Calculations with PET-MAD-S 1.6 in UPET are used to determine the biaxial strain in the (001) plane at which LiLaSb2 (P4/nmm) has a volume per atom of 26.170 Å³, within 0.030 Å³. Because the runs were restricted to -2.25, -1.5, -0.75 and 0 %, intermediate settings are not considered here.

At 0 %, the initial calculation yields 26.776 Å³. Given that stretching a crystal usually gives it more volume, and that the present value is too high, the setting -1.5 % follows. Its result is 26.352 Å³. From a straight line through the latest two points, the target is expected at about -2.14 %. The next run therefore uses -2.25 %, the closest available setting, and yields 26.163 Å³. This lies within the tolerance, and the search ends.